Looking through films that contain oxygen for the right electron affinity

Using VASP 6.6.1 with LDA, I went through 12 films that contain oxygen one at a time to find one with an electron affinity of 2.52 eV, within 0.10 eV. Before these calculations, the structures had been relaxed with PBEsol. We already have the band gap for all candidates from earlier calculations:

\begin{tabular}{lrrr}
\hline
candidate & crystal structure & film & band gap (eV) \\
\hline
Ca3Mo3Se4O8(001) & – & 8 Å, Se at the surface & 0.92 \\
GaInO3(100) & C2/m & 12.7 Å & 1.78 \\
Cu2O(111) & Pn-3m & 9.7 Å & 0.57 \\
LiTaO3(11-20) & R3c & 10.3 Å & 3.44 \\
LiNbO3(0001) & R-3 & 18.9 Å & 3.93 \\
Y2Si2O7(110) & C2/m & 16.1 Å & 4.16 \\
Lu2O3(0001) & P-3m1 & 11.4 Å & 3.54 \\
TiO2(001) & I4\_1/amd & 7.2 Å & 1.48 \\
Si3SO5(110) & – & 11 Å, S at the surface & 2.84 \\
Bi2SeO2(101) & I4/mmm & 7.4 Å & 1.63 \\
SiGeO4(100) & P-42\_1m & 4.3 Å & 3.03 \\
SnO2(100) & P4\_2/mnm & 4.8 Å & 1.76 \\
\hline
\end{tabular}

Guide for the choice: in earlier results for films that contain oxygen, those with a larger band gap mostly have a smaller electron affinity. Candidate 1 is SiGeO4(100), with an electron affinity of 5.95 eV. That's too high, so next is a crystal with a larger band gap: Y2Si2O7(110), at 4.16 eV. It gives 2.52 eV. So this crystal is the one, and no further candidates need checking.